# Search over thickness of a film with (10-10) faces for a specified minimum direct gap of InSb (wurtzite)

The aim is to find the thickness of a film with (10-10) faces that brings the minimum direct gap of InSb (wurtzite) to 0.699 eV, within a tolerance of 0.050 eV. The calculations are carried out with PBEsol in VASP. No settings other than 4, 8, 11.9 and 15.9 Å could be computed in this series.

The initial run at 4 Å returned 1.383 eV.

Because the first run was made at the extreme setting and its result was too high, the search can proceed in one direction only. The run at 8 Å followed and gave 0.730 eV.

The result agrees with the target of 0.699 eV within the tolerance, so no further runs are needed. The search took two runs.